### Which of the films that contain aluminium has the wanted band gap

This entry searches 9 films that contain aluminium for one whose band gap is 1.72 eV to within 0.08 eV. Candidates are calculated one after another with PBE, using VASP.

Earlier calculations give the mean nearest-neighbour distance of each candidate, as listed in the table below.

```
candidate           crystal structure   film  mean nearest-neighbour distance (Å)
CaAl2InAs(11-20)                 P3m1  8.8 Å                               2.7315
NbAlCo2(110)                   P4/mmm  5.9 Å                               2.5150
Al3SbAs2(11-20)                  P3m1  4.2 Å                               2.4608
AlAs(110)                 zinc blende  4.0 Å                               2.4136
Al3Ga2Sb2As3(010)                  Cm  4.2 Å                               2.4766
Al2InP3(11-20)                   P3m1  4.0 Å                               2.3435
Al3In2Sb4As(11-20)                R3m  6.7 Å                               2.6719
Al4GaAsP4(010)                     Cm  5.9 Å                               2.3671
Al2GaAs3(100)                   I-4m2  8.0 Å                               2.4616
```

Earlier results for films that contain aluminium point to a tendency for the band gap to be smaller when the mean nearest-neighbour distance is larger, and the search makes use of this.

The search opens with Al3In2Sb4As(11-20), for which the result is 0.26 eV. That is too low, so a crystal with a smaller mean nearest-neighbour distance is chosen next: Al3SbAs2(11-20), whose mean nearest-neighbour distance is 2.4608 Å. It gives 1.76 eV. This meets the target of 1.72 eV within the tolerance, so this crystal is the match, after two runs.